The question is: what strain along [1-100] under uniaxial stress brings the density of YB2 (P6/mmm) to 5.119 g/cm³, to within 0.005 g/cm³? The calculations use PET-OMAD-S in UPET. Only the following settings can be used in a run: -1.5, -0.75, 0, +0.75 and +1.5 %.

Run 1 is at 0 % and gives 5.171 g/cm³.
The next run uses +1.5 % and gives 5.118 g/cm³. This choice follows from two facts: the value so far is too high, and stretching a crystal usually lowers its density.
This is within the tolerance, so the search ends.
Exactly 5.119 g/cm³ would lie at about +1.472 %, by interpolation between the runs.